Which of 10 crystals of space group P3m1 that contain selenium has a minimum direct gap of 0.53 eV, within 0.04 eV? We calculate the minimum direct gap with PBEsol in GPAW 26.7.0, one candidate at a time.

The table below lists the mean atomic mass of each candidate, which is already known.

```
candidate    mean atomic mass (u)
NaAsTeSe                     76.1
ZnCd5SeS5                    72.2
NaSbTeSe                     87.8
Zn3Cd3Te5Se                 104.2
Zn2BeTeSe2                   70.9
Mg3Zn3Se2S4                  46.3
BeCd3Se2S2                   71.0
ZnCdTeSe                     96.1
Sr3GeSe                      82.9
Cd3HgSe2S2                   95.0
```

We pick candidates with one trend in mind. In earlier results for crystals of space group P3m1 that contain selenium, a higher mean atomic mass mostly came with a smaller minimum direct gap. First we calculate Mg3Zn3Se2S4 and obtain 1.70 eV. Too high. Next is NaSbTeSe, whose mean atomic mass is higher, at 87.8 u. Its result is 0.34 eV. A straight line through the last two results puts the target at a mean atomic mass of about 82.0 u. Of the remaining candidates, Sr3GeSe (82.9 u) comes nearest, and it gives 0.54 eV. We are within the tolerance now, so the search stops here with this crystal after three runs.